Finding the pressure that gives Se2C (Pa-3) a set maximum zone-centre phonon frequency without LO shift

Using r2SCAN+rVV10 in the unnamed plane-wave code, we searched for the pressure giving a maximum zone-centre phonon frequency without LO shift of 1316.18 cm⁻¹ for Se2C (Pa-3), to within 0.50 cm⁻¹. Only the settings 0, 1.5, 3 and 6 GPa were accessible to the calculations.

We started at 0 GPa, which gave 1310.70 cm⁻¹. With the first run at one end of the range and its value too low, the remaining settings all lay on one side. We ran 1.5 GPa next and obtained 1313.46 cm⁻¹. From a straight line through the last two points, the target lay at about 3.0 GPa. The run at 3 GPa, the nearest setting, gave 1316.35 cm⁻¹. That result lay close enough to the target of 1316.18 cm⁻¹, so no further runs were made.